Target: band gap of CaSO4 (F-43m) equal to 7.65 eV (tolerance 0.01 eV). Varied: pressure. Method: PBEsol0, VASP. Structure relaxation was carried out with PBEsol prior to the calculations reported here. The data set contains runs at 0, 1, 2 and 3 GPa and at no other settings.

A first calculation at 0 GPa gives 7.51 eV.

The search started at an end of the setting range. That run gave a value below the target, so the remaining candidates all lie on one side of it. 1 GPa is next and gives 7.56 eV.

A linear estimate based on the last two runs gives 2.8 GPa. The closest available setting is 3 GPa. It yields 7.65 eV.

This is within the tolerance, and the search ends.